### Finding the pressure that gives HfTiNb2O8 (Pm) a chosen density

My aim was to find the pressure for which the density of HfTiNb2O8 (Pm) comes to 6.532 g/cm³ with an accuracy of 0.010 g/cm³. I did this with PBEsol in VASP. I could only run the calculations at 0, 2, 4 and 8 GPa.

For a starting point I chose 0 GPa. This gave 6.482 g/cm³. The value so far was too low. Since pressure raises the density, I moved to 4 GPa, which gave 6.590 g/cm³. The straight line through the two most recent points meets the target at about 1.9 GPa, so I chose 2 GPa as the nearest possible setting. This gave 6.537 g/cm³. I reached the target at 2 GPa with a value of 6.537 g/cm³, after three runs.